The biaxial strain in the (001) plane at which Zr2Ag (I4/mmm) reaches a given basal-plane product of resistivity and mean free path

At what biaxial strain in the (001) plane does the basal-plane product of resistivity and mean free path of Zr2Ag (I4/mmm) come to 16.61 ×10⁻¹⁶ Ω m², within 0.10 ×10⁻¹⁶ Ω m²? This is answered by calculations with PBEsol, carried out in the unnamed plane-wave code. Calculations exist at -0.75, 0, +0.75 and +1.5 %. Settings in between were not run.

The search starts at 0 %, where the result is 15.03 ×10⁻¹⁶ Ω m². The value is below the target, and a single run does not show the direction to take. A second run at −0.75 % gives 14.19 ×10⁻¹⁶ Ω m². A linear estimate from the last two runs gives about +1.41 %. The next run is therefore at +1.5 %, the nearest available setting, and the result is 16.65 ×10⁻¹⁶ Ω m². That lies close enough to the target of 16.61 ×10⁻¹⁶ Ω m², so no further runs are needed.